At which biaxial strain in the (001) plane does AlInAsP (Pmm2) have a band gap of 1.476 eV, to within 0.010 eV? We address this with r2SCAN+D4 calculations in VASP. The geometries used here come from an earlier relaxation with PBEsol. Calculations could be carried out at -1.5, -0.75, 0, +0.75 and +1.5 % and at no other settings.

The first run, at -0.75 %, gives 1.413 eV.

This is too low. One run does not show which direction to go, so a second run is made at 0 %. It gives 1.483 eV.

This is close enough to the target value of 1.476 eV. The search therefore ends.

An interpolation between the runs places an exact value of 1.476 eV near -0.075 %.